Searching crystals of space group C2 for a given formation energy

Using GPAW 26.7.0 with PBEsol, the formation energy is calculated for one of 11 crystals of space group C2 after another, until one comes within 0.070 eV/atom of -0.635 eV/atom. The table below gives the known mean atomic mass for each candidate.

```
candidate     mean atomic mass (u)
CdSi2PbO7                     44.3
AlCuAs2P2                     50.4
Al3Ga3In2As8                  69.9
LaYTaNbO8                     52.5
Al2Ag2SeS3                    55.6
GaIn3Cd2S8                    64.0
Al2In2Se3S3                   61.7
Ta2Nb2PN3                     77.6
AlGa2In3Sb6                  103.5
ZnGa4CdSe8                    77.7
TaSiGe                        93.9
```

For crystals of space group C2, earlier results point to a simple pattern: the mean atomic mass and the formation energy tend to rise together. A higher mean atomic mass mostly means a higher formation energy, and the choice follows from that.

Starting with Al2Ag2SeS3, the calculation gives -0.709 eV/atom. The value falls short, so the search turns to Al2In2Se3S3, whose mean atomic mass is higher at 61.7 u. Its result is -0.719 eV/atom. This does not follow the rule of thumb: Al2In2Se3S3 moves away from the target. Other factors besides the mean atomic mass play a part, so more candidates are tried. To bring the value up, a crystal with a higher mean atomic mass is needed. Al3Ga3In2As8, with a mean atomic mass of 69.9 u, gives -0.311 eV/atom. Drawing a straight line through the two latest results, the target should lie near a mean atomic mass of 63.4 u. The closest remaining candidate is GaIn3Cd2S8 (64.0 u), which yields -0.604 eV/atom. That matches -0.635 eV/atom within the tolerance, so this crystal is the one sought, found after four runs.